Among 11 crystals of space group Cmmm that contain nitrogen, we look for a density of 6.46 g/cm³, within 0.30 g/cm³. Calculations with PBEsol in the unnamed code test the candidates one after another.

The table lists the known mean atomic mass of each candidate:

```
candidate	mean atomic mass (u)
Ti2TaNbN4	53.20
ZrHfTi2N4	52.68
Sc3AlN4	27.23
ZrTi3N4	36.36
HfMo2N	96.10
Hf3TiN4	79.92
ScAlN2	24.99
Y2Sc4AlGaN8	35.40
Ti3NbN4	36.57
Zr3VN4	47.58
ZrHfNb2N4	63.94
```

Among crystals of space group Cmmm that contain nitrogen, a higher mean atomic mass mostly goes with a higher density. Earlier results show this. We use it to pick the next candidate.

The first candidate is Sc3AlN4. Its density comes out at 4.31 g/cm³.

Too low. We move to a higher mean atomic mass and pick Zr3VN4 (47.58 u). The result is 7.14 g/cm³.

A straight line through the last two results puts the target at a mean atomic mass of about 42.69 u. Of those left, Ti3NbN4 comes nearest, at 36.57 u. It gives 6.32 g/cm³.

That is close enough to 6.46 g/cm³. The search ends after three runs.